## Finding the biaxial strain in the (001) plane at which GaInN2 (P-4m2) reaches a given volume per atom

The task is to determine the biaxial strain in the (001) plane that brings the volume per atom of GaInN2 (P-4m2) to 13.19 Å³, allowing a deviation of 0.01 Å³. Each run is an LDA calculation in CP2K 2026.2. Consider only -0.5, 0, +0.5 and +1 %, since runs at any other setting are not possible here.

We begin at +1 % and obtain 13.24 Å³. With the value too high, the next setting is chosen on the side indicated by the fact that stretching a crystal usually gives it more volume. This is 0 %, and the result is 13.13 Å³. From the last two runs, a linear estimate gives +0.55 %. The run at the nearest setting, +0.5 %, yields 13.19 Å³. This meets the target of 13.19 Å³ within the tolerance. The search ends after three runs.